Which of 11 crystals of three elements has a mean nearest-neighbour distance of 2.194 Å, to within 0.040 Å? Candidates are calculated one after another with PET-MAD-S 1.6 in UPET 0.3.1.

The following table lists the candidates together with their mean atomic mass, which is already known.

```json
[
  {"candidate": "HgPbTe2", "structure": "R-3m", "mean atomic mass (u)": 166},
  {"candidate": "BaTiO3", "structure": "cubic perovskite", "mean atomic mass (u)": 47},
  {"candidate": "Zr3HfS8", "structure": "P-4m2", "mean atomic mass (u)": 59},
  {"candidate": "BaHgTe2", "structure": "R-3m", "mean atomic mass (u)": 148},
  {"candidate": "AlIn3As4", "structure": "Cm", "mean atomic mass (u)": 84},
  {"candidate": "In5B3N8", "structure": "Cmm2", "mean atomic mass (u)": 45},
  {"candidate": "BaSrGe6", "structure": "Fm-3m", "mean atomic mass (u)": 83},
  {"candidate": "ZrNbN2", "structure": "Fd-3m", "mean atomic mass (u)": 53},
  {"candidate": "Si4GeC", "structure": "Imm2", "mean atomic mass (u)": 33},
  {"candidate": "ZnGeAs2", "structure": "I-42d", "mean atomic mass (u)": 72},
  {"candidate": "HgCdTe2", "structure": "P1", "mean atomic mass (u)": 142}
]
```

Earlier results for crystals of three elements show that those with a higher mean atomic mass mostly have a larger mean nearest-neighbour distance. This trend guides the choice of the next candidate.

The first candidate is AlIn3As4, whose mean nearest-neighbour distance comes out as 2.546 Å. With the value too high, BaTiO3 is chosen next for its lower mean atomic mass of 47 u. The calculation returns 2.162 Å. BaTiO3 meets the target, with 2.162 Å, after two runs.